**Finding the shear strain between [001] and [100] that gives Si3GeO8 (Pmmm) a chosen minimum optical phonon frequency**

The question is which shear strain between [001] and [100] brings the minimum optical phonon frequency of Si3GeO8 (Pmmm) to 137.53 cm⁻¹, within 3.00 cm⁻¹. Runs with rigid-ion Morse in LAMMPS 22 Jul 2025 are used to find it. Each calculation must use one of the settings 0, +0.75, +1.5 and +2.25 %. Settings outside this list are not available.

At 0 %, the result is 165.98 cm⁻¹.
The first run was made at an extreme setting. Its result was too high. This left only the settings on one side as candidates. The next choice was +0.75 %, which gave 159.98 cm⁻¹.
The direction was correct, but the step was too short. At +2.25 %, the result is 130.19 cm⁻¹.
The runs at +0.75 % and +2.25 % enclose the target. The intermediate setting +1.5 % gives 147.22 cm⁻¹.
Between the neighbouring settings +1.5 % and +2.25 %, the result passes the target of 137.53 cm⁻¹. Neither of the two results is close enough to count. The closest is the one for +2.25 %, at 130.19 cm⁻¹. The target would be reached at about +1.93 % if the result varied linearly between them.

The table that follows records each run in the sequence in which it was performed.

```
strain (%),min. optical phonon at Γ (cm⁻¹)
0,165.98
0.75,159.98
2.25,130.19
1.5,147.22
```